This section finds, by PBEsol calculations in VASP, the share of N replaced by O at which the lattice parameter a of TaNb4N5 (Cm) comes within 0.0020 Å of 7.6807 Å. Calculations are available only at 0, 6.67, 10 and 20 %.

Run 1: 10 %, result 7.6568 Å. The value falls short of the target. One run does not show which way to go, so the next is at 20 %, giving 7.6818 Å. This satisfies the tolerance for the target value 7.6807 Å, and the search ends after two runs. Exactly 7.6807 Å corresponds, by interpolation between the runs, to about 19.56 %.